**The band gap of SiO2 (P4_12_12) as a function of biaxial strain in the (001) plane**

At which biaxial strain in the (001) plane does the band gap of SiO2 (P4_12_12) reach 5.47 eV, within 0.01 eV? This is answered here by calculations with PBE in Quantum ESPRESSO. For reference, the available settings are -1.2, 0, +1.2 and +2.4 %, and no others.

The first run, at 0 %, gives 5.53 eV.

Since the result is too high and the direction is not yet known, the next run is at +1.2 %. It yields 5.47 eV.

The result meets the target within the tolerance, which ends the search after two runs.